**Finding the thickness of a film with (110) faces that gives Mn2AlGa (Pmmm) a target net spin moment per atom**

We want to find the thickness of a film with (110) faces at which Mn2AlGa (Pmmm) has a net spin moment per atom of 1.43 μB, to within 0.01 μB, using PW91 in SIESTA. These calculations start from structures that had already been relaxed with PBE. The settings open to us are 6.5, 8.7, 10.9 and 13 Å, and no runs are possible in between.

The first run, at 8.7 Å, gives 1.39 μB.

This is too low, and a single run does not tell us which way to go, so a second run is made at 6.5 Å. It gives 1.43 μB. This meets the tolerance, and the search is finished.